Here we search among 12 crystals that contain hydrogen for a formation energy of -0.2121 eV/atom. A result within 0.0400 eV/atom counts as a match. We calculate the candidates one after another with PET-OMat-S+D3(BJ) in UPET.

For each candidate, the mean nearest-neighbour distance is already known from earlier calculations. The table that follows lists them.

| candidate | mean nearest-neighbour distance (Å) |
|---|---|
| SrLiTiH6 (F-43m) | 1.96 |
| Li6HS2Cl (C2) | 2.08 |
| MgB2H8 (P4_2nm) | 1.29 |
| CsRbMnH6 (F-43m) | 1.98 |
| Sr2H3I (P-3m1) | 2.63 |
| SrScGeH (P-6m2) | 2.43 |
| CaH2 (fluorite) | 2.32 |
| BaReH9 (P6_3/mmc) | 1.79 |
| CsKMnH6 (F-43m) | 1.97 |
| Li6HS2Br (C2) | 2.11 |
| H3CBr (P2_1/c) | 1.26 |
| CsNaMnH6 (F-43m) | 1.94 |

Among crystals that contain hydrogen, a larger mean nearest-neighbour distance mostly goes together with a lower formation energy, as earlier results show. This gives us a useful hint for choosing the next candidate.

1. The first candidate is BaReH9. Its formation energy comes out as -0.3333 eV/atom.
2. Since the value is too low, a crystal with a smaller mean nearest-neighbour distance is chosen next. This is MgB2H8, with 1.29 Å, and it gives -0.2175 eV/atom.

This falls within the tolerance, so the search is complete after two runs, and this crystal is our answer.